To find out at which biaxial strain in the (0001) plane the minimum direct gap of BN (R3m) equals 7.10 eV to within 0.02 eV, a series of DD-RSH-CAM calculations was run in VASP. The crystal structures used here had already been relaxed with r2SCAN+rVV10 before these calculations were carried out. Only the settings -1, 0, +1 and +2 % were available for the runs.

The search begins at 0 %, where the result is 7.30 eV.

This value is higher than the target, and to find out which way to go a second run was made at +1 %, which gives 7.20 eV.

Drawing a straight line through the last two results, the target would be reached at about +2.0 %. The closest setting available is +2 %, and it gives 7.10 eV.

This meets the target of 7.10 eV within the tolerance, which brought the search to an end.